Matching a target formation energy within crystals of three elements

Which of 13 crystals of three elements has a formation energy of −0.4216 eV/atom, within 0.1000 eV/atom? I calculate the formation energy with SevenNet-l3i5 in SevenNet, one candidate at a time.

From earlier calculations I already have the volume per atom for every candidate:

| candidate | structure | volume per atom (Å³) |
|---|---|---|
| Na2InPb | F-43m | 28.216 |
| MgZn3F8 | Immm | 11.995 |
| GeSn2N4 | P2_1/m | 15.769 |
| HfWC | P3m1 | 14.163 |
| NbAlO4 | C2/m | 12.231 |
| SnSiO3 | Cm | 13.742 |
| TiNbAl2 | Amm2 | 16.563 |
| SnPbO3 | cubic perovskite | 14.047 |
| HfSi3O8 | C222 | 10.066 |
| Pt4Bi7Sb | R3 | 26.156 |
| GaInBi2 | P3m1 | 36.601 |
| TaNbN2 | P321 | 11.712 |
| ZrTi4N5 | Immm | 10.160 |

Among crystals of three elements, a larger volume per atom has mostly gone with a higher formation energy in earlier results, and this guides my choice.

1. I start with NbAlO4, which gives −2.7639 eV/atom.
2. That is too low, so I take a crystal with a larger volume per atom next: Na2InPb, whose volume per atom is 28.216 Å³. It gives −0.1588 eV/atom.
3. A linear estimate from the last two results gives a volume per atom of roughly 26.603 Å³. The closest remaining candidate is Pt4Bi7Sb (26.156 Å³), which yields −0.2681 eV/atom.
4. The result is above the target. Next is TiNbAl2, with a smaller volume per atom of 16.563 Å³, which gives −0.3840 eV/atom.

The result lies within the tolerance, so this crystal is the one sought.